Which of 14 crystals that contain zinc has a shear modulus of 14.37 GPa, within 1.00 GPa? To answer this, the shear modulus is calculated for one candidate at a time with PET-OMAD-S in UPET 0.3.1.

For each candidate, the volume per atom is already known from previous calculations and is tabulated below.

```
candidate                volume per atom (Å³)
Zn2Cd2TeSeS2 (Fmm2)                      24.7
Zn3Al2Pt3 (R3m)                          15.7
Zn2BeSeS2 (P3m1)                         18.5
Mg5Zn5Ag2 (Pm)                           17.5
Zn6Se5S (Cm)                             21.8
Na2Zn3Te4 (P-43m)                        29.6
NaLiZn3Te4 (P-43m)                       28.2
MgZn2CdTe4 (Pm)                          30.8
Zn4Cd2Hg2P4Br3Cl (Fmm2)                  25.4
Zn2Si2As3P (C2)                          20.7
Zn2BeSe3 (I-4m2)                         20.5
Zn2PbSe2S (P-3m1)                        20.4
ZnAg3 (Cu3Au type)                       15.9
LiZn2InSe4 (I-42m)                       23.9
```

In earlier results for crystals that contain zinc, a lower shear modulus was mostly found where the volume per atom was larger. This relation, limited to crystals that contain zinc, is used to select candidates. The first calculation, for NaLiZn3Te4, yields 9.37 GPa. The result is below the target, which points to a crystal with a smaller volume per atom. Zn4Cd2Hg2P4Br3Cl, whose volume per atom is 25.4 Å³, gives 14.93 GPa. This is the crystal sought, as its value is close enough to 14.37 GPa.